Locating the pressure at which MgSiAs2 (I-42d) reaches a target volume per atom

Using PBEsol in the unnamed plane-wave code, we look for the pressure at which the volume per atom of MgSiAs2 (I-42d) equals 23.10 Å³ to within 0.04 Å³. The choice is limited to 0, 0.5, 1 and 2 GPa. Runs at other settings are not possible.

Our starting point is 1 GPa, which gives 22.93 Å³.

The result so far is too low, and pressure lowers the volume per atom. On that basis the search continues with 0.5 GPa, which returns 23.11 Å³.

With 23.11 Å³ at 0.5 GPa, the target is met after two runs.

For reference, interpolating between runs gives about 0.528 GPa as the setting for exactly 23.10 Å³.